Here is the question. Which of these 8 crystals that contain lutetium has a band gap of 3.65 eV, within 0.20 eV? We calculate the band gap one candidate at a time, with r2SCAN in VASP. The structures were relaxed beforehand. That was done with PBE. Before any run, we have the mean atomic mass of each candidate. It is listed below.

| candidate | structure | mean atomic mass (u) |
|---|---|---|
| SrLuGaO4 | I4mm | 56.62 |
| LuFeAg2O4 | C2/m | 63.82 |
| LuYAl2O6 | I-42m | 41.38 |
| LuBO3 | R-3c | 46.76 |
| LuYO3 | R3c | 62.37 |
| LuSc2AlO6 | R3 | 38.79 |
| LuRu5 | P6/mmm | 113.39 |
| LuGa2Ni2C | I4/mmm | 73.97 |

Here is a rule of thumb for crystals that contain lutetium. When the mean atomic mass is higher, the band gap is mostly smaller. Earlier results support this, and we use it to choose. We calculate LuYO3 first and get 5.12 eV. That is too high. So we want a crystal whose mean atomic mass is higher. We take LuGa2Ni2C, with a mean atomic mass of 73.97 u. It gives 0.00 eV. Use the last two results for a linear estimate. It gives a mean atomic mass near 65.70 u. The best match left is LuFeAg2O4, at 63.82 u, which gives 0.93 eV. Look at the window first. By our rule and the results, the mean atomic mass we want sits between 62.37 u and 63.82 u. Now look at what is left to try. Nothing untried lands between those two values. The nearest result came from LuYO3, with 5.12 eV.